The question is which of 14 crystals that contain caesium has a mean nearest-neighbour distance of 1.903 Å, within 0.070 Å. The mean nearest-neighbour distance is calculated with WC in SIESTA, one candidate at a time.

Known mean atomic masses of the candidates:

\begin{tabular}{lr}
\hline
candidate & mean atomic mass (u) \\
\hline
CsPbF3 (cubic perovskite) & 79.42 \\
Cs2CuAsBr6 (P4/mmm) & 88.37 \\
Cs3TaO8 (I-42m) & 58.97 \\
CsK4 (C2/m) & 57.86 \\
Cs2PdI6 (Fm-3m) & 125.96 \\
CsBr (rock salt) & 106.41 \\
CsSnF3 (cubic perovskite) & 61.72 \\
CsSnBr3 (cubic perovskite) & 98.27 \\
CsRbSCl6 (F-43m) & 51.46 \\
Cs2PtC2 (P-3m1) & 96.98 \\
Cs2AgAsBr6 (Fm-3m) & 92.80 \\
Cs2LiLuCl6 (R-3m) & 66.04 \\
CsClO3 (R3m) & 43.27 \\
CsSrF3 (cubic perovskite) & 55.50 \\
\hline
\end{tabular}

Earlier results for crystals that contain caesium show a trend. Those with a higher mean atomic mass mostly have a larger mean nearest-neighbour distance. This guides the choice of candidates.

CsBr is calculated first. It gives 3.590 Å. The last result is too high. A crystal with a lower mean atomic mass is next. This is CsRbSCl6, with a mean atomic mass of 51.46 u. It gives 2.607 Å. The value lies above the target. So the next candidate should have a lower mean atomic mass. CsClO3 is chosen, at 43.27 u. Its result is 1.868 Å. Its value meets the target of 1.903 Å within the tolerance. The search stops with this crystal.